**Screening crystals of space group Cmmm by density**

Among 10 crystals of space group Cmmm, we look for a density of 11.93 g/cm³ within 0.20 g/cm³, running PBE calculations in VASP for one candidate at a time.

The following table gives the known mean atomic mass for each candidate.

```
candidate	mean atomic mass (u)
CuPd3	95.70
LuGa2Pd	105.21
TaMo3	117.20
Zr2TiSiO8	32.20
Ga3AlN4	36.52
Zn2SeO	56.43
TbNi4Si	70.30
NbSi	60.50
YSc2InN4	43.71
In3Sn	115.79
```

Among crystals of space group Cmmm, a higher mean atomic mass mostly goes with a higher density, according to earlier results. The search uses this to pick candidates.

The search begins with Zr2TiSiO8. Its density is 4.79 g/cm³. We are below the target and move to a higher mean atomic mass: In3Sn, at 115.79 u, yields 6.95 g/cm³. The last value lies below the target, so the next candidate needs a higher mean atomic mass. We choose TaMo3 (117.20 u), which gives 11.90 g/cm³. This is the crystal in question, and the search ends after three runs.